The question here is at which biaxial strain in the (0001) plane the mean nearest-neighbour distance of Ge3N4 (P6_3/m) reaches 1.843 Å, within 0.001 Å. We answer it with PBE calculations in VASP 6.6.1. Runs can only be done at the following settings: -1.5, -1, -0.5 and 0 %.

At 0 %, the first calculation gives 1.852 Å.

So far the result is too high. The physics helps here: stretching a crystal usually moves its atoms apart. Following that, we go to -1 %, which gives 1.843 Å. The target of 1.843 Å is met within the tolerance, and the search ends here.